From a set of 10 crystals that contain antimony, a crystal with a density of 6.35 g/cm³, within 0.07 g/cm³, is to be found. For this, PBE calculations in VASP are carried out on one candidate after another. Values of mean atomic mass, already available for each candidate, are as follows.

| candidate | mean atomic mass (u) |
|---|---|
| Sb2O3 (Fd-3m) | 58.30 |
| SbAs2 (cubic Laves) | 90.53 |
| InSb (Pmmn) | 118.29 |
| SbP5 (P-62m) | 46.10 |
| BiSb2O2 (P4/mbm) | 96.90 |
| GaSb2 (P4/nmm) | 104.41 |
| TiGaSb (P-6m2) | 79.78 |
| CdSb2C (P3m1) | 91.99 |
| In3SbTe2 (P-3m1) | 120.24 |
| HgSb3 (Fm-3m) | 141.47 |

The choice of the next candidate is guided by earlier results for crystals that contain antimony, in which a higher mean atomic mass is mostly accompanied by a higher density. The first crystal taken up is Sb2O3, and its density is found to be 5.12 g/cm³. As the value is too low, a candidate with a higher mean atomic mass is selected, namely SbAs2, with 90.53 u. Its result is 6.75 g/cm³. The straight line defined by the two most recent results reaches the target at a mean atomic mass near 82.62 u. Accordingly, TiGaSb is calculated next, its mean atomic mass of 79.78 u being the closest among those left. The result is 6.37 g/cm³. With this result inside the tolerance, the search identifies this crystal as the one sought.